The search covers 10 crystals of space group Cmcm. The goal is a band gap of 2.9 eV within 0.3 eV, calculated for each candidate in turn with HSE06@PBE in GPAW 26.7.0. You start from structures that were already relaxed with PBEsol.

The mean atomic mass is known for all candidates and appears in the following table.

```
candidate	mean atomic mass (u)
PbZrO3	69.28
Al4O5	20.88
KAuO2	67.02
RbBF4	28.71
NaBH4	6.31
MgGeO3	28.99
AgAuS	112.30
RbAg2I3	113.65
Ag2Se	98.24
NaGaF4	28.12
```

For crystals of space group Cmcm, previous calculations show that mean atomic mass and band gap mostly move in opposite directions. A higher mean atomic mass thus points to a smaller band gap, and we choose accordingly. NaBH4 comes first, with a band gap of 7.8 eV. That is too high, so the next candidate has a higher mean atomic mass: PbZrO3, with 69.28 u. It gives 3.1 eV. The value is close enough to 2.9 eV, so this crystal is the answer.